This section concerns the biaxial strain in the (110) plane needed for the maximum zone-centre phonon frequency without LO shift of Si2GeSn (P-4m2) to reach 384.92 cm⁻¹, within a tolerance of 0.50 cm⁻¹. I ran r2SCAN calculations in VASP 6.6.1 at successive settings. Calculations can be carried out only at the following settings: -1, -0.5, 0, +0.5 and +1 %.

The first run, at +0.5 %, gave 379.10 cm⁻¹. With the result below the target and no direction yet known, I tried +1 % next, which gave 376.22 cm⁻¹.

A linear estimate from the last two runs places the target near −0.51 %. I therefore ran at −0.5 %, the closest setting available, and obtained 384.62 cm⁻¹. This is close enough to 384.92 cm⁻¹ to fall within the tolerance, so no further runs were needed.

Below, each of the runs described above appears in the order in which I performed it.

| strain (%) | max. phonon at Γ, no LO shift (cm⁻¹) |
|---|---|
| 0.5 | 379.10 |
| 1 | 376.22 |
| −0.5 | 384.62 |